### Crystals of space group I-4m2: a search by formation energy

Which of these 12 crystals of space group I-4m2 has a formation energy of -0.21 eV/atom, within 0.03 eV/atom? We calculate the formation energy for one candidate at a time, using SevenNet-l3i5 in SevenNet 0.13.0.

From earlier calculations we already know the mean nearest-neighbour distance of each candidate. Here they are:

| candidate | mean nearest-neighbour distance (Å) |
|---|---|
| CoCuPt2 | 2.64 |
| CaCoAgAs2 | 2.67 |
| GeSb2S4 | 2.72 |
| In3AsP2 | 2.60 |
| AgSbTeSe | 2.89 |
| HfCoNiSi2 | 2.38 |
| MgCd2Se2S | 2.59 |
| GeBi2S4 | 2.77 |
| ZrVN2Cl | 2.05 |
| GeSb2Te2Se2 | 2.87 |
| GdNiRuSi2 | 2.51 |
| Al3P2N | 2.16 |

Earlier results tell us something useful about crystals of space group I-4m2: when the mean nearest-neighbour distance is larger, the formation energy is mostly higher as well. This guides which candidate we pick.

For GeSb2Te2Se2, the first one we try, the formation energy is -0.10 eV/atom.

We are above the target, which points to a smaller mean nearest-neighbour distance. The next candidate is GeBi2S4, with a mean nearest-neighbour distance of 2.77 Å, and it gives -0.22 eV/atom.

So this is the crystal we were looking for, and the search stops here after two runs.